The minimum direct gap of Mo2Te3Se (P3m1) depends on the biaxial strain in the (0001) plane. We look for the setting that gives 0.91 eV, within 0.01 eV. Each run uses LDA in FLEUR. All structures are first relaxed with rev-vdW-DF2. Only then do we compute the values. Only a fixed set of settings is available: -1, -0.5, 0, +0.5 and +1 %.

We begin with 0 %. This gives 0.82 eV.

This is below the target. We do not yet know the direction, so a second run at +1 % follows. It yields 0.74 eV.

Fit a straight line to the last two points. It predicts the target at about -1.13 %. At -1 %, the nearest setting, we obtain 0.91 eV.

We are within the tolerance now, and the search stops after three runs.

The table below gives the runs in the sequence they were made.

```
strain (%)  minimum direct gap (eV)
0                              0.82
1                              0.74
-1                             0.91
```